Which of the 9 crystals of space group P3m1 has a band gap of 1.78 eV? A result within 0.07 eV is accepted, and the band gap is obtained for each candidate separately from vdW-DF-cx calculations in Quantum ESPRESSO 7.5. The calculations were performed on structures previously relaxed with PBEsol.

Below, each candidate is listed together with its known mean atomic mass.

```
candidate   mean atomic mass (u)
Zn2CdSe2S                   72.2
Si6Ge7Pb2C                  69.0
ZnCd2S3                     64.4
SiC                         20.0
BeCd2S3                     55.0
MgCd2S3                     57.6
AlGa5N6                     38.3
Cd2PCl                      72.8
Cd2AsCl                     83.8
```

The selection is guided by earlier results for crystals of space group P3m1, in which a higher mean atomic mass mostly accompanies a smaller band gap.

A first calculation is made for Si6Ge7Pb2C, giving 0.00 eV.

Since the result falls short of the target, the next candidate should have a lower mean atomic mass. SiC is chosen (20.0 u), and 1.78 eV is obtained.

Since the target of 1.78 eV is met within the tolerance, this crystal is taken as the answer.